Goal: the share of Ga replaced by In at which the band gap of AlGa5N6 (P31m) reaches 0.3 eV, within 0.1 eV. Calculations use PBEsol in GPAW. The crystal structures were relaxed beforehand with r2SCAN. Calculations can be done for 0, 20, 60, 80 and 100 % and for no other settings.

The search starts at 60 %, which gives 1.0 eV.

This is too high. One run does not show which way to go, so a second run is made at 20 %. It gives 1.8 eV.

The last two points on a straight line give about 95 % for the target. The run goes to 100 %, the nearest option, and gives 0.3 eV.

This is within the tolerance. The search ends here.